**Selecting from crystals that contain bromine by their band gaps**

The search concerns 8 crystals that contain bromine, and the goal is a band gap of 7.1 eV, within 0.2 eV. With G0W0@PBEsol in VASP, the candidates are calculated one at a time. For the structures themselves, a prior relaxation with PBEsol was used. Already available for all candidates is the mean atomic mass, listed in the following table.

| candidate | mean atomic mass (u) |
|---|---|
| KBr (CsCl type) | 60 |
| Cs2Ge2I3Br3 (Cm) | 103 |
| CsRbSnBr6 (F-43m) | 91 |
| Li4BrCl3 (C2/m) | 27 |
| KBr (zinc blende) | 60 |
| CsBrF6 (R-3) | 41 |
| Ga4As2BrCl (Pm) | 68 |
| NaAgBr2 (P4/mmm) | 73 |

Earlier results for crystals that contain bromine show that those with a higher mean atomic mass mostly have a smaller band gap. This trend guides the choice of candidates.

Calculated first, KBr (CsCl type) has a band gap of 6.5 eV.

Since the value falls short of the target, the search moves to CsBrF6, whose mean atomic mass of 41 u is lower. Its result is 7.1 eV.

Since this falls within the tolerance, the search is complete and this crystal is the answer.